# NbPCl (P-6m2): adjusting pressure to reach a given density

The aim is to find the pressure at which NbPCl (P-6m2) has a density of 4.917 g/cm³ to within 0.020 g/cm³, using PBE+D3(BJ) in VASP 6.6.1. Calculations can only be run at the following settings: 0, 1.5, 3 and 6 GPa.

The run at 0 GPa comes out at 4.782 g/cm³. The current value is too low. As pressure raises the density, 1.5 GPa is the sensible next step, and it gives 4.912 g/cm³. Close enough to 4.917 g/cm³, so the search is complete.